## Lattice parameter a of Hf3TiO8 (P-4m2) as a function of pressure

The pressure at which the lattice parameter a of Hf3TiO8 (P-4m2) reaches 3.531 Å, within 0.004 Å, is sought by calculations with PBE in Quantum ESPRESSO 7.5. No settings other than 0, 4, 8, 12 and 16 GPa can be used for runs.

At 0 GPa, a value of 3.558 Å is obtained in the first run. The value obtained so far is too high. Since pressure usually shortens the lattice parameters, 8 GPa was run next, and 3.521 Å was obtained.

A straight line through the last two runs reaches the target at about 5.8 GPa. The nearest available setting, 4 GPa, gives 3.539 Å. 3.531 Å is bracketed by the results for 4 GPa and 8 GPa, two neighbouring settings, but neither result is within the tolerance, so no setting is found. The nearest result, 3.539 Å, was obtained for 4 GPa. Interpolation along a straight line between the two gives about 5.8 GPa.